The aim was a lattice parameter a of 3.695 Å for RbLaO2 (R-3m), with a tolerance of 0.004 Å, reached by varying the pressure. All runs were done in Quantum ESPRESSO at the AM05 level. Runs were available for 0, 2.5, 5 and 7.5 GPa, and only for these.

At 7.5 GPa, the starting point, the result was 3.644 Å.

2.5 GPa was run next and gave 3.694 Å. It lay on the side indicated by physics, since pressure usually shortens the lattice parameters and the value so far had been too low.

At 2.5 GPa the value was 3.694 Å, close enough to 3.695 Å to end the search.